ZnHgS2 (R3m): finding the share of Hg replaced by Mg that gives the wanted lattice parameter c

We want the lattice parameter c of ZnHgS2 (R3m) to be 19.42 Å, give or take 0.02 Å. The setting we change is the share of Hg replaced by Mg. Each run is a PET-OMAD-S calculation in UPET 0.3.1. Keep the available settings in mind. They are 0, 25, 50, 75 and 100 %, and nothing in between.

Our first setting is 100 %. It gives 19.13 Å. The first run sat at one end of the settings, and the value was too low. There is nowhere to go but the other way. So the next run uses 50 %, which gives 19.43 Å.

That is within the tolerance, so the search stops here. For exactly 19.42 Å, we would need about 51.7 %, by interpolation between the runs.